Exercise: adjusting the biaxial strain in the (110) plane to set the volume per atom of RbCl (CsCl type)

At what biaxial strain in the (110) plane does the volume per atom of RbCl (CsCl type) reach 30.424 Å³, to within 0.090 Å³? We answer this with calculations using rSCAN in GPAW 26.7.0. The set of available settings is limited to -2.4, -1.2, 0, +1.2 and +2.4 %.

A first run at 0 % yields 30.004 Å³.

At this stage the value is too low. We know that stretching a crystal usually gives it more volume, so we move to +1.2 % and obtain 30.462 Å³. This is within the tolerance, so the search stops here.